The task is to find a crystal with a density of 4.54 g/cm³ among 15 crystals of three elements. A result within 0.20 g/cm³ counts. We run r2SCAN+rVV10 in VASP, one candidate at a time.

The table below lists the mean atomic mass of each candidate. These values are already known.

| candidate | structure | mean atomic mass (u) |
|---|---|---|
| BiIO | Pnma | 117.3 |
| Zn2CrSe4 | P-42m | 71.2 |
| InAlSb2 | P-4m2 | 96.3 |
| Ge2Sb2Se5 | P3m1 | 87.1 |
| LiTiO3 | P4mm | 20.6 |
| VAlOs2 | Heusler | 114.6 |
| NiPS3 | C2/m | 37.2 |
| CrMoO6 | Amm2 | 30.5 |
| Si7GeC6 | R3m | 24.4 |
| HfTiS4 | P2/m | 59.1 |
| Cd2AsI | P3m1 | 106.7 |
| Zr3Ge3N8 | R3 | 43.1 |
| W2TeS3 | P3m1 | 98.6 |
| SnPbTe2 | Amm2 | 145.3 |
| Mn3TeO6 | R-3 | 38.8 |

Among crystals of three elements, a higher mean atomic mass mostly goes with a higher density. This guides our choice.

We start with Cd2AsI. The result is 5.33 g/cm³.

Too high, so the next pick has a lower mean atomic mass. That is InAlSb2, at 96.3 u, and it comes out at 5.02 g/cm³.

Draw a straight line through the last two results. It puts the target at a mean atomic mass of about 80.2 u. Of the candidates left, Ge2Sb2Se5 comes nearest, at 87.1 u. It gives 5.87 g/cm³.

Ge2Sb2Se5 did not behave as the rule of thumb predicts. Its result lies further from the target. So more than the mean atomic mass is at play. On to the next step. Since the value exceeds the target, the next candidate should have a lower mean atomic mass. This is Zn2CrSe4, at 71.2 u, which yields 4.57 g/cm³.

This crystal is the one we were looking for.